**Finding the biaxial strain in the (0001) plane that gives Si5Ge3 (P3m1) a chosen minimum direct gap**

This search asks which biaxial strain in the (0001) plane gives Si5Ge3 (P3m1) a minimum direct gap of 1.353 eV, with a tolerance of 0.010 eV. The answer comes from a series of calculations with HSE06 in VASP. For these calculations we started from crystal structures that had been relaxed with PBEsol. Only -1.5, -1, -0.5 and 0 % are available as settings for the runs, and any answer must be chosen from among them.

Our first calculation, at 0 %, yields 1.263 eV.

Since the first run sat at the edge of the available settings and its value was too low, all remaining candidates lie on one side. Of these, -0.5 % comes next, and it gives 1.357 eV.

The result lies within the tolerance, which means the search is finished. Reaching 1.353 eV took two runs.